Goal: find the share of Co replaced by Ru at which the formation energy of Co3Ni2Si10 (Immm) equals -0.33 eV/atom to within 0.01 eV/atom. Method: PBE calculations in SIESTA. Only the following settings can be used in a run: 0, 33.3, 66.7 and 100 %.

Starting at 0 %, the calculation gives -0.41 eV/atom.

The result of the first run, made at the edge of the range of settings, was below the target. This leaves settings on one side only. Of these, 66.7 % is run next, with the result -0.33 eV/atom.

This is within the tolerance, so the search ends.